For ZrHfTiN3 (P3m1), the biaxial strain in the (0001) plane is changed until the mean nearest-neighbour distance is 2.197 Å, within 0.002 Å. All runs are done with r2SCAN in VASP 6.6.1. Only the values -1.6, -0.8, 0, +0.8 and +1.6 % can be sampled in the calculations.

At 0 %, the first run gives 2.215 Å. The value so far is too high. We know that stretching a crystal usually moves its atoms apart. The next run therefore used -1.6 %. It gave 2.197 Å. The value is within the tolerance. No further runs are needed. The search took two runs.